The minimum direct gap of ScGa2InN4 (Pm) should come to 1.30 eV, give or take 0.01 eV. We vary the strain along [100] under uniaxial stress and compute the minimum direct gap with PBE in the unnamed plane-wave code. Calculations exist for 0, +1.5, +3 and +4.5 % and for no other settings.

Starting at 0 % yields 1.45 eV.

After a first run at the end of the range that came out too high, only one direction is left. +3 % gives 1.30 eV. This lies within the tolerance of the target. The search took two runs.